Search over share of B replaced by C for a target density in Nb3B2 (P4/mbm)

At which share of B replaced by C does the density of Nb3B2 (P4/mbm) come to 7.86 g/cm³, within 0.02 g/cm³? Calculations with r2SCAN in the unnamed plane-wave code give the answer. Calculations are available only at the following settings: 0, 25, 50, 75 and 100 %.

At 25 %, the first run gives 8.02 g/cm³.
That is too high, and one run alone does not show which way to go, so a second run is made at 50 %. It gives 8.18 g/cm³.
A straight line through the two latest points meets the target at roughly 0 %, so the next run is at the nearest available setting, 0 %. It yields 7.86 g/cm³.
The result lies within the tolerance, and no further runs are needed.